Among 10 crystals that contain lithium, the aim is to find one with a minimum direct gap of 1.460 eV, within 0.200 eV, by calculating the minimum direct gap with PBEsol in Quantum ESPRESSO for one candidate after another. The volume per atom of each candidate is known from earlier calculations and is listed below.

| candidate | volume per atom (Å³) |
|---|---|
| LiMnF3 (R-3) | 11.004 |
| LiTaO3 (P6_322) | 9.762 |
| Li6NCl3 (P-3m1) | 13.899 |
| Li2TaVO6 (R3) | 9.899 |
| Li2NbAsO6 (R3) | 10.251 |
| Li2Mg2CS (P4mm) | 15.707 |
| LiGaF4 (P-43m) | 12.603 |
| LiBF4 (P-43m) | 9.957 |
| CsLiH2O2 (Pm) | 15.178 |
| CaLiN (Pnma) | 13.918 |

Earlier results for crystals that contain lithium show that those with a larger volume per atom mostly have a smaller minimum direct gap, which guides the choice among these candidates. To begin with, Li6NCl3 is calculated and yields 2.161 eV. With the result above the target, CsLiH2O2 is chosen for its larger volume per atom of 15.178 Å³. It gives 3.049 eV. With CsLiH2O2, the result moved further from the target, against the guide, so the volume per atom alone does not settle the matter. The search goes on. Since the result is too high, the next candidate has a larger volume per atom. This is Li2Mg2CS, at 15.707 Å³, and it gives 1.315 eV. Since this is within the tolerance of the target value, this crystal is the one that was looked for, found after three runs.